So for AlIn2Cu3O6 (C2/m), we're looking for the strain along [100] under uniaxial stress where the volume per atom comes out at 12.459 Å³, within 0.004 Å³. The runs are PBEsol, done in VASP. Runs are possible at -1, 0, +1 and +2 %. That's the full list.

First run: +2 %. Result: 12.487 Å³.

Right now we are too high. Here is the physics: stretching a crystal usually gives it more volume. That points to 0 %. The result is 12.431 Å³.

Put a straight line through those two points. The target sits at roughly +1.0 %. We run +1 %, the nearest setting, and get 12.457 Å³.

Close enough to 12.459 Å³. We can stop.

The table below lists every run so far, in order.

| strain (%) | volume per atom (Å³) |
|---|---|
| 2 | 12.487 |
| 0 | 12.431 |
| 1 | 12.457 |